A search among crystals that contain copper for a prescribed maximum zone-centre phonon frequency without LO shift

Which of 9 crystals that contain copper has a maximum zone-centre phonon frequency without LO shift of 298.1 cm⁻¹, to within 8.0 cm⁻¹? To answer this, candidates are calculated one after another with MACE-MPA-0 in MACE 0.3.16.

Known values of the mean atomic mass are listed for each candidate in the table below.

| candidate | mean atomic mass (u) |
|---|---|
| TiCoCu2 (Pmmm) | 58 |
| NiCu2Pt (I4/mmm) | 95 |
| ScInCu2O4 (P2/m) | 44 |
| AlCoNiCu (P4mm) | 52 |
| Ni2CuSn (F-43m) | 75 |
| Al6CuRu2 (C2/m) | 48 |
| NiCu4 (C2/m) | 63 |
| Al2CoCu (P4mm) | 44 |
| ZrCu6W (Pmm2) | 82 |

Earlier results for crystals that contain copper show that those with a higher mean atomic mass mostly have a lower maximum zone-centre phonon frequency without LO shift. This guides the choice of candidates.

Ni2CuSn is calculated first. Its maximum zone-centre phonon frequency without LO shift is 200.7 cm⁻¹. As the result falls short of the target, the next candidate should have a lower mean atomic mass. NiCu4, at 63 u, is chosen and yields 231.6 cm⁻¹. The value is below the target. A lower mean atomic mass is therefore sought, and AlCoNiCu (52 u) is calculated next, giving 296.1 cm⁻¹. It is thus the crystal that was sought, and the search ends here.